### On the choice of biaxial strain in the (001) plane that gives CuBS2 (I-42d) a desired band gap

This section follows a search for the biaxial strain in the (001) plane that gives CuBS2 (I-42d) a band gap of 1.573 eV, within 0.007 eV, the band gap being calculated with PBEsol in GPAW. Runs are possible at no settings other than -0.5, 0, +0.5 and +1 %, so the question can be answered only to within the spacing of this set.

A first calculation at 0 % yields 1.615 eV.

As the result is too high and one run is not enough to tell the direction, we try +0.5 % next, which gives 1.575 eV.

The result falls within the tolerance of the target, and the search is complete after two runs.